**The effective hole mass of crystals of space group I4/mmm: a targeted search**

The question is which of 12 crystals of space group I4/mmm has an effective hole mass of 0.75 mₑ, within 0.06 mₑ. We calculate the effective hole mass for one candidate at a time, with PBE in VASP.

We begin from values obtained in earlier calculations. The band gap of each candidate is shown below.

```json
[
  {"candidate": "CsRb5Br2O2", "band gap (eV)": 0.323},
  {"candidate": "Ba2ZnN2", "band gap (eV)": 0.545},
  {"candidate": "Y2Sc2InN5", "band gap (eV)": 0.319},
  {"candidate": "Sc2SO2", "band gap (eV)": 1.737},
  {"candidate": "Rb2HfI2Cl4", "band gap (eV)": 3.128},
  {"candidate": "Li2AgF3", "band gap (eV)": 1.127},
  {"candidate": "ZnPb2S3", "band gap (eV)": 0.357},
  {"candidate": "Mg2ZnCdO4", "band gap (eV)": 0.534},
  {"candidate": "K5Ca2P3", "band gap (eV)": 0.505},
  {"candidate": "K2NaCl3", "band gap (eV)": 4.838},
  {"candidate": "YAl2GaN4", "band gap (eV)": 1.496},
  {"candidate": "CdPb2Cl6", "band gap (eV)": 2.035}
]
```

Earlier results for crystals of space group I4/mmm show that those with a larger band gap mostly have a larger effective hole mass. This guides the choice of the next candidate.

We begin with ZnPb2S3. Result: 0.49 mₑ.

Since we are below the target, we move to a larger band gap. Li2AgF3, at 1.127 eV, gives 1.21 mₑ.

A straight line through the last two results puts the target at a band gap of about 0.635 eV. Of the remaining candidates, Ba2ZnN2 (0.545 eV) comes nearest. It gives 0.71 mₑ.

That meets the target of 0.75 mₑ, so the search stops with this crystal.